Using PET-OMat-S in UPET 0.3.1, I searched for the biaxial strain in the (010) plane at which the mean nearest-neighbour distance of Ta4WMo3N8 (C2/m) equals 2.2297 Å, within a tolerance of 0.0010 Å. Runs are possible only at the following settings: 0, +0.75, +1.5 and +2.25 %.

The calculation at 0 %, the first of the series, gave 2.2052 Å. It is known that stretching a crystal usually moves its atoms apart. As the value was too low, the next run used +0.75 %, and the result was 2.2130 Å.

The last two runs, joined by a straight line, suggest about +2.36 %. At +2.25 %, the nearest setting available, the result was 2.2295 Å. With this result the target is met within the tolerance, after three runs.